Using GPAW 26.7.0 with HSE06@PBE, we searched for the biaxial strain in the (001) plane that brought the minimum direct gap of LiF (rock salt) to 11.078 eV, within a tolerance of 0.008 eV. Prior to these calculations, the structures were relaxed with PBE. Only the settings -0.5, 0, +0.5 and +1 % were available for the calculations.

At 0 %, the initial run resulted in 11.043 eV. The first value was too low. To find the direction of change, a run at −0.5 % was added, yielding 11.078 eV. The target of 11.078 eV was thus met within the tolerance, and no further runs were made.